Biaxial strain in the (010) plane as a control on the density of states near the Fermi level of Mn5FeSn2 (Amm2)

We ask at which biaxial strain in the (010) plane the density of states near the Fermi level of Mn5FeSn2 (Amm2) reaches 0.884 states/eV per atom, within 0.005 states/eV per atom, and answer with PBE calculations in VASP. Runs are available at -2.4, -1.2, 0, +1.2 and +2.4 % and at no other setting.

A first calculation at 0 % gives 0.853 states/eV per atom.

The first value falls below the target, and a single run leaves the direction open. A run at +2.4 % gives 0.925 states/eV per atom.

A straight line through the last two runs reaches the target at about +1.0 %. The nearest available setting, +1.2 %, gives 0.883 states/eV per atom.

The result lies within the tolerance, which ends the search after three runs.